The target is a density of 15.250 g/cm³ for PtRu3 (P-6m2), with a tolerance of 0.010 g/cm³. Runs with PBEsol in Quantum ESPRESSO are made at different values of the biaxial strain in the (0001) plane until it is met. The accessible settings are limited to -1.5, -1, -0.5 and 0 %.

Starting at 0 %, the calculation returns 15.054 g/cm³. Because stretching a crystal usually lowers its density, the search can respond to a value that is too low in a definite way. It continues with −1 %. That run gives 15.246 g/cm³. The target of 15.250 g/cm³ is thus met within the tolerance. The search ends after two runs.